Target: a band gap of 0.930 eV, within 0.100 eV. The candidates are 15 crystals that contain zinc. We run HSE06 calculations in VASP, one crystal after another.

Earlier calculations cover the volume per atom of each candidate. The values are collected in this table.

| candidate | volume per atom (Å³) |
|---|---|
| ZnCu2GeS4 (I-42m) | 18.805 |
| MgZnSe2 (Pmc2_1) | 24.727 |
| HfZnO3 (R-3) | 11.548 |
| V2Zn2O7 (C2/m) | 12.565 |
| Zn2GeSnP4 (I-4) | 21.405 |
| ZnCu2GeSe2S2 (C2) | 20.386 |
| ZnAgPO4 (I-4) | 14.013 |
| ZnCd3Te3S (Amm2) | 31.107 |
| Zn2AlAgSe4 (I-42m) | 23.893 |
| ZnSiN2 (R-3m) | 8.503 |
| ZnIn2Se3S (Cm) | 26.785 |
| Zn4PC4N7 (P1) | 14.586 |
| ZnS (P3m1) | 20.007 |
| Zn2Cd2SeS3 (R3m) | 23.495 |
| Zn2InCuS4 (I-42m) | 20.699 |

The choice is guided by earlier results for crystals that contain zinc. They show that a larger volume per atom mostly comes with a smaller band gap.

1. For ZnAgPO4, the first candidate, we get 3.534 eV.
2. Above target. The next choice is ZnIn2Se3S, with a larger volume per atom of 26.785 Å³. Its result is 1.919 eV.
3. Since the value is too high, we look for a larger volume per atom. ZnCd3Te3S has 31.107 Å³. It gives 0.874 eV.

The result is close enough to the target. So this crystal is the one we wanted.